Calculations with mBJ in VASP are used to find out which biaxial strain in the (100) plane brings the minimum direct gap of K6Si2O7 (P2_1/c) to 6.782 eV, to within 0.010 eV. A separate method, r2SCAN, was used to relax the crystal structures before these calculations were made. Only a fixed set of settings is available for the runs, namely 0, +1.5, +3 and +4.5 %.

The search starts at +4.5 %, where the result is 6.526 eV. Since the first result was too low and it came from the setting at the very end of the range, the search had to move in the only direction left. This led to +1.5 %, which gave 6.699 eV. The last two results suggest, using a straight line, that the target lies at about +0.1 %. The run at 0 %, the nearest available setting, gives 6.779 eV. With this value inside the tolerance, the search is finished.